## Adjusting biaxial strain in the (001) plane to reach a set density in ZrHfSiGe (Pm)

The question was which biaxial strain in the (001) plane gave ZrHfSiGe (Pm) a density of 8.46 g/cm³, within 0.02 g/cm³. It was answered with calculations using r2SCAN in VASP 6.6.1. Calculations could be carried out only at -2, -1, 0, +1 and +2 %.

A first calculation was made at 0 %. The result was 8.65 g/cm³. At this point the result was too high. It is known that stretching a crystal usually lowers its density. The search therefore moved to +1 %, which gave 8.55 g/cm³. A linear estimate from the last two runs put the target at about +1.9 %, so the next run was made at the nearest available setting, +2 %. It gave 8.46 g/cm³. The tolerance was met at this point, and the search ended.

For reference, the runs described above are listed below in the order in which they were made.

<table>
<tr><th>strain (%)</th><th>density (g/cm³)</th></tr>
<tr><td>0</td><td>8.65</td></tr>
<tr><td>1</td><td>8.55</td></tr>
<tr><td>2</td><td>8.46</td></tr>
</table>